Setting the volume per atom of Li14P2N6O3 (P-3) by adjusting the biaxial strain in the (0001) plane

Here I determine the biaxial strain in the (0001) plane at which Li14P2N6O3 (P-3) reaches a volume per atom of 8.742 Å³, within 0.030 Å³, by calculation with PET-OMat-S in UPET. Only the following settings can be computed: -2.4, -1.2, 0, +1.2 and +2.4 %.

I start at 0 %, which gives 8.987 Å³. With the value too high, I use the fact that stretching a crystal usually gives it more volume and pick −2.4 % next. This gives 8.688 Å³. With the target between the values at −2.4 % and 0 %, I go to −1.2 % and find 8.837 Å³. The target of 8.742 Å³ lies between the results for −2.4 % and −1.2 %, which are neighbouring settings, but neither result is within the tolerance. The closest is −2.4 %, with 8.688 Å³. A straight line between the two results reaches the target at about −2.0 %.